Search over biaxial strain in the (0001) plane for the wanted strain normal to the plane of CaMg14Nb (P-6m2)

The question for CaMg14Nb (P-6m2) is at which biaxial strain in the (0001) plane its strain normal to the plane reaches 0.7 %, within 0.1 %. We are answering it with PBEsol calculations in VASP. Only -1.6, -0.8, +0.8 and +1.6 % are open to us as settings for the runs.

We started at −0.8 % and got 0.3 %. So far the result is too low. Since a crystal that is stretched in a plane usually gets thinner across it, we moved to −1.6 % next, and that gave 0.7 %. With that inside the tolerance, we can stop. The search used two runs altogether.